Goal: a band gap of 6.282 eV (tolerance 0.030 eV) for MgO (rock salt), by adjusting the biaxial strain in the (001) plane. Method: HSE06@PBE in GPAW. I took the structures from an earlier relaxation at the PBEsol level. Calculations can be carried out at -2.4, -1.2, 0, +1.2 and +2.4 % and at no other setting.

Starting point: -2.4 %, result 6.741 eV.

I started at the end of the available range and got a value that was too high. That leaves only the settings on one side, and I continued with 0 %, which gave 6.467 eV.

From a straight line through the last two runs I expected the target near +1.6 %. The run at +1.2 %, the nearest setting, gave 6.274 eV.

The result lies within the tolerance of the target, so no further runs are needed.